### Locating a target density for ZnF2 (rutile) by scanning the biaxial strain in the (001) plane

Using VASP 6.6.1 at the PBE level, we search for the biaxial strain in the (001) plane that brings the density of ZnF2 (rutile) to 4.587 g/cm³ within 0.006 g/cm³. We considered exclusively the values 0, +0.8, +1.6 and +2.4 %.

A first calculation at 0 % returns 4.673 g/cm³. At this stage the result is too high. It is known that stretching a crystal usually lowers its density. The search therefore moves to +0.8 %, which yields 4.632 g/cm³. The linear estimate from the last two runs is about +1.68 %. At +1.6 %, nearest to it, the result is 4.590 g/cm³. This value is within the tolerance, and the search stops here after three runs.